Which pressure brings the elastic constant C11 of C (diamond) to 1068.5 GPa, within 3.0 GPa? PBE calculations in Quantum ESPRESSO give the answer. Runs are possible only at 0, 3, 6, 9 and 12 GPa.

At 0 GPa, the first run gives 1051.5 GPa.

The opening run took the outermost setting and fell short of the target. This leaves a single direction open. Moving to 3 GPa gives 1067.0 GPa. This is within tolerance of the target, so the search ends.